Screening crystals that contain oxygen for a target minimum direct gap

This search covers 10 crystals that contain oxygen. It seeks a minimum direct gap of 4.27 eV (tolerance 0.10 eV) and calculates it with PBE in VASP 6.6.1 for one candidate at a time. Earlier calculations give the following formation energy for the candidates.

\begin{tabular}{lr}
\hline
candidate & formation energy (eV/atom) \\
\hline
YScIn2O6 (P-3m1) & -2.4825 \\
Ca4Sb2O (I4/mmm) & -1.6331 \\
LuScGa2O6 (P-3m1) & -2.7254 \\
ZrO2 (Pbcn) & -3.4301 \\
CsScNb2O7 (P4/mmm) & -2.6122 \\
ScAlO3 (R3m) & -3.2467 \\
Bi3SbO7 (P-1) & -1.3370 \\
CsYZr2O6 (P4/mmm) & -3.0304 \\
ZrSiSn2O6 (Amm2) & -2.2277 \\
SrAl2SnO6 (R3) & -2.5096 \\
\hline
\end{tabular}

Among crystals that contain oxygen, a higher formation energy has mostly gone with a smaller minimum direct gap in earlier results, and the choice follows this.

The first candidate is ZrSiSn2O6. Its minimum direct gap comes out at 2.04 eV. To bring the value up, ZrO2 follows, whose formation energy of -3.4301 eV/atom is lower. Result: 4.24 eV. This is the crystal the search was for, and no further candidate is checked.